The question here concerns Mo2TeSe2S (P3m1): for what biaxial strain in the (0001) plane is its in-plane stress equal to 2.7 GPa, within 0.3 GPa? I address it with MACE-MPA-0+D3(BJ), as implemented in MACE 0.3.16. The available data are limited to the settings -1.6, -0.8, +0.8 and +1.6 %.

The first run, at -1.6 %, gives -3.4 GPa. The search has so far produced a value that is too low. As more stretching needs more tensile stress, the setting to try next is -0.8 %. Its result is -1.6 GPa. On a linear estimate from the last two runs, the target lies at about +1.11 %. The next run was therefore at +0.8 %, which is as close as the settings allow, and it gives 1.4 GPa. From the last two runs, a linear estimate puts the target at roughly +1.49 %. At +1.6 %, the nearest available setting, the result is 2.7 GPa. This meets the target of 2.7 GPa within the tolerance, which concludes the search.